A wanted minimum direct gap within a set of crystals of space group P-6m2

Here we search 12 crystals of space group P-6m2 for a minimum direct gap of 0.74 eV within 0.10 eV. We run PBEsol calculations in VASP 6.6.1, one candidate after the other.

Earlier calculations provide the formation energy for all candidates, listed here.

```
candidate  formation energy (eV/atom)
Ag2SiPbO4                     -0.8483
Sc2GaN3                       -1.3599
RbSrCO3F                      -2.4928
KSrCO3F                       -2.4879
HfSiO4                        -3.1111
BaSrZr2O6                     -2.9851
NaSrCO3F                      -2.3844
K4PCl                         -0.7200
Sc5InN6                       -1.6003
Pb6TeSe5                      -0.3921
Rb6CuAuO2                     -0.5032
ZnBeS2                        -0.6448
```

We can use what is known about crystals of space group P-6m2. In earlier results, those with a higher formation energy mostly had a smaller minimum direct gap, and we choose the next candidate accordingly.

1. Our first calculation is for KSrCO3F, with a result of 4.16 eV.
2. To bring the result down, we pick a crystal with a higher formation energy, namely Pb6TeSe5 at -0.3921 eV/atom. The calculation gives 0.77 eV.

This crystal is the one we were looking for, since its result lies within the tolerance of the target.